We look for the pressure at which SrTi2PbS6 (P4/mmm) has a volume per atom of 20.89 Å³. A difference of 0.03 Å³ is allowed. The runs use PBEsol in VASP 6.6.1. Only a fixed set of settings can be used. These are 0, 1, 2 and 3 GPa.

At 1 GPa, the first run gives 20.63 Å³. With the value too low, and knowing that pressure lowers the volume per atom, we choose 0 GPa. This run gives 20.87 Å³. It is within the tolerance. So two runs were enough to reach the target.